Si4GeSn3 (P2): setting the mean nearest-neighbour distance by means of the biaxial strain in the (001) plane

The question is at which biaxial strain in the (001) plane the mean nearest-neighbour distance of Si4GeSn3 (P2) reaches 2.4863 Å, within 0.0009 Å. Calculations with MACE-MPA-0 in MACE provide the answer. Only the settings -3, -2, -1 and 0 % can be examined, as the runs are restricted to these values.

At 0 %, the initial run yields 2.4927 Å. It is known that stretching a crystal usually moves its atoms apart. As the result so far was too high, the search continued with -1 %, yielding 2.4859 Å.

With 2.4859 Å at -1 %, the value agrees with the target of 2.4863 Å, which completes the search. By interpolation, the value would equal 2.4863 Å precisely at approximately -0.94 %.